I now ask what biaxial strain in the (001) plane brings the band gap of Mg2P2O7 (C2/m) to 5.676 eV, allowing a tolerance of 0.020 eV. To find out, I carried out a series of PBE+D3(BJ) calculations in CP2K 2026.2. The atomic positions and cell shapes are those obtained by an earlier relaxation with PBEsol. The available data are limited to the settings -1.6, -0.8, 0, +0.8 and +1.6 %.

The run at 0 %, with which I began, gives 5.484 eV. Being below the target, this result calls for a second run to establish the direction. At -0.8 % I obtain 5.581 eV. On a linear estimate from the last two runs, the target lies at about -1.58 %. The next run was therefore at -1.6 %, which is as close as the settings allow, and it gives 5.677 eV. The result falls within the tolerance, and three runs were enough to reach it.